# Which of the crystals that contain hafnium has the wanted minimum direct gap

Which of 14 crystals that contain hafnium has a minimum direct gap of 6.0 eV, within 0.1 eV? We calculate the minimum direct gap one candidate at a time with PBE0 in the unnamed plane-wave code. Before the calculations, the structures were relaxed with r2SCAN. Each candidate's mean atomic mass is given here:

| candidate | structure | mean atomic mass (u) |
|---|---|---|
| Hf3SnO8 | P-43m | 65.18 |
| Sr3Hf2O7 | I4/mmm | 60.99 |
| HfO2 | P4_2/nmc | 70.16 |
| ZrHf3O8 | P-42m | 62.89 |
| Hf3TiO8 | P-43m | 59.28 |
| HfGe3O8 | P-42m | 43.70 |
| HfTi3O8 | P-42m | 37.51 |
| Ba4Zr3HfO12 | P4/mmm | 59.67 |
| Ba3HfTi2O9 | Cmmm | 55.35 |
| HfSn3O8 | P-42m | 55.22 |
| Hf3GeO8 | P-43m | 61.34 |
| Li4HfCO6 | C2 | 26.19 |
| Zr3HfO8 | Pmmm | 48.35 |
| HfO2 | P2_1/c | 70.16 |

We use a trend from earlier results for crystals that contain hafnium: where the mean atomic mass is higher, the minimum direct gap is mostly larger.

The search begins with Hf3SnO8. The result is 6.6 eV. The value is above the target. We move to a lower mean atomic mass and try Hf3TiO8 (59.28 u), which gives 6.0 eV. That matches 6.0 eV. The search ends after two runs.